# Matching a required mean nearest-neighbour distance of BaPd2P2 (P4/mmm) through the pressure

Using PBEsol in GPAW, we searched for the pressure at which the mean nearest-neighbour distance of BaPd2P2 (P4/mmm) came to 2.6163 Å, within 0.0005 Å. Because runs were possible at 0, 0.5, 1 and 2 GPa only, the search was restricted to this set of settings.

A first run was made at 0 GPa. It gave 2.6261 Å. At this point the value was too high. From physics, pressure usually brings the atoms closer together. Following this, 1 GPa was run next and gave 2.6227 Å.

Moving in the same direction, the next run was made at 2 GPa, further on than before. It gave 2.6164 Å. As this was close enough to 2.6163 Å, the search was finished.